We search for the share of Se replaced by S that sets the lattice parameter a of Ga2TeSe (P-6m2) to 3.895 Å within 0.004 Å. Each run uses PET-OMat-S+D3(BJ) in UPET. Calculations are available only at 0, 25, 50, 75 and 100 %.

We begin with 25 %, which gives 3.917 Å. The result lies above the target. A second run at 0 % is needed to find the direction. It yields 3.938 Å. A linear estimate places the target near 51 %. The closest available setting is 50 %. The run gives 3.895 Å. The target, 3.895 Å, is thus met within the tolerance. In total the search took three runs.